We want the thickness of a film with (11-20) faces at which NbMoAs2 (P-6m2) has a surface energy of 1.214 J/m², give or take 0.002 J/m², and find it with PBEsol in GPAW 26.7.0. The runs are restricted to 4.8, 6.3, 7.9 and 9.5 Å. No other settings can be used.

A first calculation at 9.5 Å yields 1.430 J/m². The first setting tried sits at the edge of the range, and the result was too high. Only settings on one side are left to try. 7.9 Å comes next and yields 1.412 J/m². The result moved towards the target without reaching it, so 6.3 Å, further along, is next. It yields 1.215 J/m². That is within the tolerance, and the search is complete.